Calculations with r2SCAN in VASP show at which biaxial strain in the (010) plane the mean nearest-neighbour distance of PdPt3Si2Ge2 (Pm) comes to 2.4414 Å, within 0.0007 Å. We can compute results at -0.75, 0, +0.75 and +1.5 %, and at no other setting.

The first run, at +1.5 %, gives 2.4541 Å. The current result is too high. Because stretching a crystal usually moves its atoms apart, the search turned to +0.75 %, which gave 2.4499 Å.

Drawing a straight line through the last two results gives about -0.77 %. The run at -0.75 %, the nearest setting, yields 2.4410 Å. This matches the target within the tolerance, so the search ends after three runs.